This section looks for a minimum direct gap of 2.07 eV among 11 crystals of four elements, with a tolerance of 0.10 eV. Calculations use optB88-vdW in VASP and are done one by one. Structures were taken from an earlier relaxation with r2SCAN. We already have the mean atomic mass for every candidate, as follows.

| candidate | structure | mean atomic mass (u) |
|---|---|---|
| BaCaHf2O6 | P4/mmm | 63.0 |
| K2HBrO | P2_1/m | 35.0 |
| CuAg2PS4 | I-4 | 54.8 |
| Ag2GePbO4 | Ama2 | 69.9 |
| K3NaW2O6 | P-3 | 50.3 |
| BeCd3SeS3 | R3m | 65.2 |
| SrCaCd4As4 | C2/m | 87.7 |
| K2NaSbCl6 | Fm-3m | 43.6 |
| Sr2HfTiO6 | P4/mmm | 49.8 |
| HfTiPb2O6 | P4/mmm | 73.7 |
| BaHf2SnO6 | P4/mmm | 70.9 |

For crystals of four elements, a higher mean atomic mass mostly goes with a smaller minimum direct gap. The choice of candidate follows this.

BeCd3SeS3 is calculated first. The minimum direct gap is 1.43 eV. The result falls short of the target. We move to CuAg2PS4, with a lower mean atomic mass of 54.8 u, and get 1.21 eV. CuAg2PS4 did not follow the expected trend. Its result moved away from the target, so the mean atomic mass does not explain everything. The search continues. To bring the value up, a crystal with a lower mean atomic mass is chosen. This is K2NaSbCl6 (43.6 u), which gives 3.29 eV. From a straight line through the last two points, the target lies near a mean atomic mass of 50.2 u. We take K3NaW2O6, at 50.3 u, and get 2.09 eV. This crystal is the one that was looked for.